Finding the number of layers that gives HfSe2 (CdI2 type) a chosen electron affinity

We want the number of layers at which HfSe2 (CdI2 type) has an electron affinity of 5.14 eV, give or take 0.01 eV, and find it with LDA in PySCF. For the structures, we used geometries relaxed with PBE+D3(BJ). The runs are restricted to 1, 2, 3 and 5 layers. No other settings can be used.

The search begins with a run at 3 layers, giving 5.23 eV. This is above the target. With only one point, the direction is not yet clear, so we try 5 layers next, which gives 5.26 eV. Wrong direction, then: the next run is on the other side, at 2 layers, and gives 5.20 eV. The last step went the right way but not far enough, so the next run is at 1 layer, further on. It gives 5.14 eV. That is within the tolerance, and the search is complete.